The task is to pick out, among 11 crystals of space group R3, one with a density of 6.62 g/cm³, within 0.20 g/cm³. Each candidate is calculated in turn with PBEsol in GPAW.

What is known beforehand is the mean atomic mass of each crystal, listed in the table below.

```json
[
  {"candidate": "Co3NiSi4", "mean atomic mass (u)": 43.5},
  {"candidate": "ScAl3O6", "mean atomic mass (u)": 22.2},
  {"candidate": "Al2GeSnO6", "mean atomic mass (u)": 34.1},
  {"candidate": "Zr3GaMo3Sn", "mean atomic mass (u)": 93.7},
  {"candidate": "Co3PtSi4", "mean atomic mass (u)": 60.5},
  {"candidate": "Lu2ScAlO6", "mean atomic mass (u)": 51.8},
  {"candidate": "Al3BiO6", "mean atomic mass (u)": 38.6},
  {"candidate": "LaYSc2O6", "mean atomic mass (u)": 41.4},
  {"candidate": "Mg2TiSnO6", "mean atomic mass (u)": 31.1},
  {"candidate": "NaLiTa2Se6", "mean atomic mass (u)": 86.6},
  {"candidate": "NaTi2BiO6", "mean atomic mass (u)": 42.4}
]
```

For crystals of space group R3, previous calculations show that those with a higher mean atomic mass usually also have a higher density, and the search makes use of this trend.

For Lu2ScAlO6, the first crystal tried, the result is 7.37 g/cm³. That is too high, so the next candidate should have a lower mean atomic mass: LaYSc2O6, with 41.4 u. It gives 4.82 g/cm³. A straight line through the last two results puts the target at a mean atomic mass of about 48.7 u. Of the crystals left, Co3NiSi4 comes closest with 43.5 u, and it gives 6.72 g/cm³. The result sits close enough to the target to settle the matter, and the search ends with this crystal after three runs.